Here the question is which of 12 crystals of space group Cmmm that contain silicon reaches a maximum zone-centre phonon frequency without LO shift of 363.29 cm⁻¹, within 20.00 cm⁻¹. The candidates are calculated with PET-OMAD-S in UPET 0.3.1, one at a time. Each candidate's volume per atom has been calculated before, and the values are summarised below.

| candidate | volume per atom (Å³) |
|---|---|
| HfSiO4 | 10.10 |
| HfSiS4 | 19.25 |
| TiVSi2 | 13.39 |
| HfSi | 17.20 |
| Ti4Al3Si | 15.26 |
| NbWSi4 | 13.87 |
| ZrHfSi2 | 17.33 |
| W3MoSi8 | 13.35 |
| WMoSi4 | 13.32 |
| TiNbSi2 | 14.97 |
| MoSiO4 | 9.31 |
| HfSiSe4 | 22.81 |

Among crystals of space group Cmmm that contain silicon, earlier results show a general pattern: where the volume per atom is larger, the maximum zone-centre phonon frequency without LO shift is mostly lower. This helps guide the search. For the first candidate, WMoSi4, the maximum zone-centre phonon frequency without LO shift is 419.58 cm⁻¹. Too high. NbWSi4, with a larger volume per atom of 13.87 Å³, comes next. It yields 372.28 cm⁻¹. That is close enough to 363.29 cm⁻¹, and the search ends with this crystal.